The aim is to find the biaxial strain in the (001) plane at which Y4Sc2GaInN8 (Cm) reaches a band gap of 0.671 eV, to within 0.010 eV. We use PBE calculations, run in SIESTA 5.4.2. All calculations start from structures relaxed with PBEsol. We can only run the calculation at -3.6, -2.4, -1.2 and 0 %.

At 0 %, the first run gives 0.755 eV. A first run at the outermost setting gave a value that was too high. The only way to go from there is toward the other end, so we tried −1.2 % next and got 0.714 eV. A linear estimate based on the last two runs gives about −2.5 %. The closest available choice is −2.4 %, which yields 0.641 eV. Neither −2.4 % nor −1.2 % gets within the tolerance of the target, although 0.671 eV sits between their results and the two settings are neighbours. The closer result belongs to −2.4 %, at 0.641 eV. Drawing a straight line between the two results, the target would be reached at about −1.9 %.

Here is a summary of all the runs above, listed in the order we ran them.

| strain (%) | band gap (eV) |
|---|---|
| 0 | 0.755 |
| −1.2 | 0.714 |
| −2.4 | 0.641 |